Here 11 crystals of space group C2 are checked one at a time for a density of 5.2 g/cm³, to within 0.2 g/cm³, using PBE in VASP. Already known for all candidates is the mean atomic mass, listed below.

```
candidate    mean atomic mass (u)
YSc2AlIn2N6                  43.3
Zr3Ge3N8                     43.1
Au2SbAsO8                    59.9
LaB3O6                       26.7
YSc2Al2GaN6                  32.2
Hf2CN                        95.7
ZrTa2Si4Ge2                  79.0
GaIn10Ge                    107.5
Mg2SiSnN4                    31.4
MgGeSn2N4                    48.8
Zn2GeP2Br2                   60.7
```

The choice is guided by earlier results for crystals of space group C2. There, crystals with a higher mean atomic mass mostly had a higher density. We start with Au2SbAsO8 and get 5.6 g/cm³. The last result sits above the target. Next comes MgGeSn2N4, with its lower mean atomic mass of 48.8 u, and it gives 5.3 g/cm³. This crystal meets the target, and we stop.